Runs with PET-MAD-S 1.6 in UPET were used to locate the share of N replaced by As at which the volume per atom of ScAlIn4N6 (P3m1) equals 18.11 Å³ to within 0.60 Å³. Only 0, 33.3, 66.7, 83.3 and 100 % are available as settings for the runs.

The first run, at 100 %, gives 27.48 Å³. The first result, taken at the outermost setting, exceeded the target. The search can only move one way from there, so 83.3 % followed, giving 25.06 Å³. Linearly, the last two runs point to about 35 %. The nearest setting is 33.3 %, and the calculation there gives 18.03 Å³. That result is within the tolerance of the target, which ends the search.